The formation energy of GaAlAs2 (Pmc2_1) depends on the share of As replaced by P. Using PBEsol in ABINIT, we search for the setting that brings it to -0.386 eV/atom, within 0.006 eV/atom. Each run must use one of the following settings: 0, 25, 50, 75 and 100 %.

We begin at 75 % and obtain -0.451 eV/atom. This is too low. Since a single run does not show in which direction to proceed, a second run is made at 100 %. It gives -0.485 eV/atom. From the last two runs, a linear estimate gives about 27 %. The next run is made at 25 %, the setting closest to it, with the result -0.389 eV/atom. This result lies within the tolerance of the target, and the search ends here.